# Finding the pressure that gives Cs2AgBiCl6 (Fm-3m) a wanted band gap

At which pressure does Cs2AgBiCl6 (Fm-3m) have a band gap of 1.302 eV, within 0.008 eV? To find out, we run LDA calculations in PySCF 2.15.1 at several settings. All structures had been relaxed with PBEsol before the properties were calculated with a different method. Here the available settings are 0, 1, 2 and 4 GPa, and results exist for no others.

The search opens with a run at 0 GPa, which gives 1.365 eV. We started at one end of the available settings, and the value there is too high. Only the settings on the opposite side can help, so the next run uses 2 GPa and yields 1.277 eV. The linear estimate from the last two runs is about 1.4 GPa, so the next run is at the nearest available setting, 1 GPa. It gives 1.317 eV. No available setting meets the tolerance. The settings 1 GPa and 2 GPa are neighbours and their results bracket 1.302 eV, but both miss it by too much. The best we can offer is 1 GPa, which gives 1.317 eV, while linear interpolation between the two places the target at roughly 1.4 GPa.